Calculations with PBEsol in VASP 6.6.1 are used to determine the biaxial strain in the (001) plane at which the in-plane stress of TiZnCdSe4 (I-4) comes to −0.8 GPa, within a tolerance of 0.2 GPa. The calculations, however, can only be carried out at -3, -1.5, +1.5 and +3 %, and at no other settings.

At −3 %, the initial run gives a value of −1.7 GPa. The result up to this point is too low. It is known that more stretching needs more tensile stress, so the setting has to be shifted accordingly, and with +1.5 % the calculation gives 0.8 GPa.

From the last two points, a straight line hits the target at about −1.4 %. Running at −1.5 %, as close as the settings allow, yields −0.8 GPa. This lies within the tolerance of the target, so the search ends here.